**Effect of biaxial strain in the (0001) plane on the band gap of BN (P6_3/mmc)**

At what biaxial strain in the (0001) plane does the band gap of BN (P6_3/mmc) come to 6.43 eV, within 0.01 eV? Calculations with GLLB-SC in GPAW answer this. Structures had previously been relaxed with rVV10. Values exist only at -1, -0.5, 0, +0.5 and +1 %, with no intermediate settings.

At 0 % the result is 6.47 eV. To learn which way lowers the value, which is too high, a second run at -1 % follows, with 6.57 eV. A straight line through the last two runs reaches the target at about +0.40 %, and the nearest available setting, +0.5 %, gives 6.43 eV. The target of 6.43 eV is thus met within the tolerance.